# A target minimum optical phonon frequency among crystals of space group Pm

The task is to find, among 16 crystals of space group Pm, a crystal with a minimum optical phonon frequency of 84.1 cm⁻¹, to within 4.0 cm⁻¹. Each candidate is calculated separately with MACE-MPA-0 in MACE. Before we begin, it helps to see what is known. Earlier calculations give the following volumes per atom for the candidates.

| candidate | volume per atom (Å³) |
|---|---|
| CrCo2NiB4 | 7.99 |
| Ni3PdSi3Ge | 13.17 |
| Bi2Sb2Te3Se3 | 32.30 |
| Pt4Si3Ge | 15.57 |
| HfPt7Si8 | 15.68 |
| AlGa2SbAs2 | 25.49 |
| NdFe3B4 | 10.71 |
| Hf2SiGeO8 | 10.71 |
| Zr2HfNiSi4 | 16.31 |
| TiPt3Si3Ge | 15.64 |
| ZrHf2NiSi4 | 16.24 |
| Ta2NbCN2 | 11.68 |
| MgMn2CdO4 | 14.32 |
| HfCoNi2Si4 | 13.20 |
| VNi3Si4 | 12.52 |
| ScAl2InN4 | 12.74 |

A trend from earlier results guides the choice. Among crystals of space group Pm, those whose volume per atom is larger mostly have a minimum optical phonon frequency that is lower. First in line is Pt4Si3Ge. The calculated minimum optical phonon frequency is 21.7 cm⁻¹. That is too low, so next we pick a crystal with a smaller volume per atom: CrCo2NiB4, at 7.99 Å³. It gives 143.2 cm⁻¹. A linear estimate from the last two results points to a volume per atom of about 11.68 Å³. Among the remaining crystals, Ta2NbCN2 is closest at 11.68 Å³, and it yields 81.5 cm⁻¹. That value is near enough to the target, and we stop here with this crystal.